This search seeks the biaxial strain in the (0001) plane at which the elastic constant C11 of SiSn (P-6m2) equals 105 GPa within 1 GPa, computed with PBEsol in Quantum ESPRESSO 7.5. Calculations are available only at 0, +0.75, +1.5 and +2.25 %.

Starting at 0 % gives 120 GPa. An end setting was tried first, and its result exceeded the target. Settings on one side are left, so +1.5 % is run next, yielding 105 GPa. This is within tolerance of the target, and no further runs are needed.